In this protocol the biaxial strain in the (110) plane is varied until the volume per atom of AlCo (CsCl type), calculated with PBE in VASP 6.6.1, matches 11.67 Å³ within 0.01 Å³. Within the present set of calculations, the setting can take only the values -0.5, 0, +0.5 and +1 %, and values in between are not accessible.

Starting at 0 %, we obtain 11.59 Å³. As the current result is too low and stretching a crystal usually gives it more volume, the search continues on the side this indicates, with +1 %. That run gives 11.76 Å³. The linear estimate from the last two runs places the target at roughly +0.47 %, so the next run is made at +0.5 %, the nearest setting available. It gives 11.67 Å³. With this value inside the tolerance, the search is complete after three runs.